Finding the biaxial strain in the (110) plane at which LiNi2Sn (Heusler) reaches a chosen strain normal to the plane

To see at which biaxial strain in the (110) plane LiNi2Sn (Heusler) attains a strain normal to the plane of −1.66 %, within 0.20 %, we run a sequence of calculations with PBE in SIESTA. We should keep in mind that runs can only be made at the following settings: -2, -1, +1 and +2 %.

At +1 %, the starting point, the result is −0.82 %.

The value so far is too high. Since a crystal that is stretched in a plane usually gets thinner across it, the next setting should lie on the side this indicates, and so we take +2 %, which gives −1.64 %. That meets the tolerance, and we can stop after two runs.